At which share of Mg replaced by Pb does CaMgGe (half-Heusler) have a density of 5.23 g/cm³? A deviation of up to 0.20 g/cm³ is accepted. The search uses SevenNet-l3i5 calculations run in SevenNet 0.13.0. Runs are possible only at the following settings: 0, 25, 50, 75 and 100 %.

The first run is made at 50 %. It gives 4.60 g/cm³. The value is too low. A single run cannot show the direction. So a second run is made at 100 %, giving 5.97 g/cm³.

A linear estimate from the last two runs gives about 73 %. The closest setting available is 75 %. The run there gives 5.32 g/cm³. This lies within the tolerance. The search ends after three runs.